A screen of crystals of space group P-6m2 that contain sulfur for a target degree of spin polarisation near the Fermi level

We searched 8 crystals of space group P-6m2 that contain sulfur for a degree of spin polarisation near the Fermi level of 9.9 % (within 0.8 %). The degree of spin polarisation near the Fermi level of each candidate was computed in turn with PBEsol in GPAW. Structural relaxation was carried out separately, with PBE+D3(BJ), ahead of these calculations. For guidance we list the known mean atomic mass of each candidate:

| candidate | mean atomic mass (u) |
|---|---|
| VCrS4 | 38.5 |
| TaFeS4 | 60.8 |
| VWS4 | 60.5 |
| FeSbS4 | 51.0 |
| VBiS4 | 64.7 |
| VWSe2S2 | 76.1 |
| VNiS4 | 39.6 |
| VMoS4 | 45.9 |

Among crystals of space group P-6m2 that contain sulfur, a higher mean atomic mass has mostly gone together with a higher degree of spin polarisation near the Fermi level in earlier results. This trend guides which candidate we try next.

For VBiS4, the first candidate, we obtain 27.1 %.

The value lies above the target, so we move to VNiS4, whose lower mean atomic mass of 39.6 u should help. It gives 24.3 %.

Being above the target, this calls for a candidate with a lower mean atomic mass. VCrS4, at 38.5 u, gives 9.5 %.

This is within the tolerance of the target value, so this crystal is the one we were looking for, found after three runs.